Which of the crystals that contain sulfur has the wanted density

Question: which of 12 crystals that contain sulfur has a density of 3.505 g/cm³, within 0.200 g/cm³? Density was calculated one candidate at a time with r2SCAN in VASP 6.6.1. Known beforehand for each candidate is its mean atomic mass:

| candidate | structure | mean atomic mass (u) |
|---|---|---|
| Mn2SeSO8 | Amm2 | 29.1 |
| Al4Cu4Te3SeS4 | P1 | 59.5 |
| HfZnCu2S4 | I-4 | 62.4 |
| CsRbS3 | Cmc2_1 | 62.9 |
| Hg4TeSe2S | P4/mmm | 140.0 |
| Hf2S | P6_3/mmc | 129.7 |
| SiGeSe2S2 | C2 | 53.8 |
| NaSbS2 | C2/m | 52.2 |
| ZnCu2PbS4 | I-42m | 66.0 |
| Ga2S3 | Imm2 | 47.1 |
| Ge4Te2SeS | C2/m | 82.1 |
| Cd8Te3Se4S | P3m1 | 101.9 |

For crystals that contain sulfur, previous results show a trend: higher mean atomic mass, mostly higher density. The choice of candidates follows it. I started with HfZnCu2S4. Result: 5.259 g/cm³. Too high. Moving to a lower mean atomic mass, I ran Ga2S3 (mean atomic mass 47.1 u) and got 3.579 g/cm³. This crystal meets the target within the tolerance. Total: two runs.